Calculations with PBEsol in VASP 6.6.1 are used to find the biaxial strain in the (10-10) plane at which the density of Cs3AgO (P6_3/mmc) equals 4.65 g/cm³ to within 0.01 g/cm³. Only the settings -3, -2, -1 and 0 % were available for the runs.

At 0 %, the first run yields 4.50 g/cm³. It is known that stretching a crystal usually lowers its density. With the present value too low, the next run therefore uses -1 %, which yields 4.57 g/cm³. The last two runs, joined by a straight line, place the target at about -2.1 %. At -2 %, the nearest setting to that, the result is 4.65 g/cm³. Here the tolerance is met, and the search stops after three runs in total.